We look for the biaxial strain in the (0001) plane that gives BN (P6_3/mmc) a mean nearest-neighbour distance of 1.402 Å, within 0.002 Å. Each run is an LDA calculation in SIESTA 5.4.2. Runs were possible at a fixed set of settings only. These were -3, -2, -1 and 0 %.

The first run is at 0 %. It gives 1.446 Å. It is known that stretching a crystal usually moves its atoms apart. With the value too high, the search turns to -2 %. The result there is 1.417 Å.

Draw a straight line through the last two points. It reaches the target near -3.0 %. At -3 %, the nearest option, the result is 1.402 Å. That is within the tolerance, and the search ends.